### Screening crystals that contain indium for a given band gap

This section identifies which of 10 crystals that contain indium reaches a band gap of 1.09 eV to within 0.09 eV. Each candidate is calculated in turn with PBE in SIESTA 5.4.2. The geometries entering these calculations had been relaxed with LDA.

The mean atomic mass of each candidate is already known and is listed below.

```
candidate	structure	mean atomic mass (u)
Al3In3Sb5P	P3m1	88.8
InNiCu	P3m1	79.0
ScInCdO4	R3m	48.0
ZnIn2S4	spinel	60.5
InHO2	Pnnm	37.0
Ga2In2P3F3	R3	51.9
AlIn4As2P3	R3m	72.9
In2Si3O9	P6_3/mcm	32.7
In2CdS4	spinel	67.2
Ga2In2As3F3	R3	65.1
```

The choice of candidates follows a trend from earlier results for crystals that contain indium: a higher mean atomic mass mostly comes with a smaller band gap.

We start with Ga2In2P3F3, which gives 0.00 eV. This is below the target, so a crystal with a lower mean atomic mass is next: In2Si3O9, with 32.7 u. It gives 2.36 eV. Linear estimation from the last two results points to a mean atomic mass of about 43.0 u. We take ScInCdO4, whose mean atomic mass of 48.0 u is the closest available, and obtain 1.42 eV. No untried candidate has a mean atomic mass in the interval from 48.0 u to 51.9 u, which is where the results and the search rule locate the wanted crystal. The search therefore stops here. The nearest result was that of ScInCdO4, 1.42 eV.